Adjusting share of Ga replaced by Sc to reach a target mean nearest-neighbour distance for GaN (wurtzite)

Calculations with PBEsol in the unnamed plane-wave code are used to find the share of Ga replaced by Sc that gives GaN (wurtzite) a mean nearest-neighbour distance of 1.9418 Å, with a tolerance of 0.0090 Å. Runs are available at 0, 33.3, 66.7, 83.3 and 100 % and at no intermediate or further settings.

The first calculation is done at 33.3 % and gives 1.9711 Å. The value is above the target, and the direction of change is not yet known, so a second run is done at 83.3 %, giving 2.0700 Å. The last step went in the wrong direction, so the next run is at 0 %, on the other side. It gives 1.9457 Å. The result is within the tolerance, which ends the search. In total, three runs were needed.